We calculate the volume per atom of ZnSnAsP (Pmm2) with PBE in VASP at several values of the strain along [010] under uniaxial stress, and stop when it reaches 24.711 Å³ within 0.010 Å³. At present the workflow accepts just the settings -1, -0.5, 0, +0.5 and +1 %.

We start at -0.5 % and get 24.645 Å³. The current value is too low, and stretching a crystal usually gives it more volume. The next run therefore uses +0.5 % and returns 24.771 Å³.

By a linear estimate, the target lies at about +0.02 %. The run at 0 %, the nearest available setting, gives 24.709 Å³. The value is close enough to 24.711 Å³, so no further runs follow.